**Lattice parameter a of Zr2AlPd3Cl2 (I-4m2) as a function of pressure**

For Zr2AlPd3Cl2 (I-4m2), the lattice parameter a is to be brought to 3.475 Å, within 0.001 Å, by choice of pressure. Each run is a calculation with PBE+D3(BJ) in the unnamed code. Runs can be carried out at 0, 0.5, 1, 1.5 and 2 GPa and at no other setting.

The search begins at 0 GPa, where the value is 3.486 Å. The value so far is too high. Since pressure usually shortens the lattice parameters, the next run uses 0.5 GPa. It gives 3.481 Å. From the last two runs, a straight line puts the target near 1.10 GPa. Taking the closest setting, 1 GPa, gives 3.475 Å. The tolerance is met, so no further run is needed.